## Screening crystals of space group Pm by Young's modulus

Question: which of 11 crystals of space group Pm has a Young's modulus of 214.31 GPa, within 6.00 GPa? We calculate the Young's modulus one candidate at a time, using MACE-MPA-0 in MACE. For each candidate, the volume per atom is known from earlier calculations. The table lists these values.

\begin{tabular}{lr}
\hline
candidate & volume per atom (Å³) \\
\hline
NbV2CN2 & 10.476 \\
MgCdCu4Si2Se8 & 22.919 \\
HfTi2TaO8 & 11.652 \\
Ni3RuSiGe3 & 13.713 \\
Ti4Ni2PdPtSi4 & 14.120 \\
La2LuYO6 & 15.074 \\
Al2In2SbAs2P & 26.767 \\
Ti5Ni2PdSi8 & 14.162 \\
Si5Ge2Sn & 22.725 \\
Li4Zn2SiGeO8 & 11.011 \\
Zr3HfSi3Ge & 17.756 \\
\hline
\end{tabular}

In earlier results for crystals of space group Pm, candidates whose volume per atom is larger mostly have a Young's modulus that is lower. We rely on this when choosing.

Candidate 1 is HfTi2TaO8. It gives 205.86 GPa. Too low. We move to a smaller volume per atom and try Li4Zn2SiGeO8 (11.011 Å³). The result is 115.82 GPa. Li4Zn2SiGeO8 went the wrong way. The volume per atom alone does not decide the outcome. Since the value is too low, we look for a smaller volume per atom. NbV2CN2 has 10.476 Å³. It gives 212.31 GPa. This crystal matches the target within the tolerance. The search is done.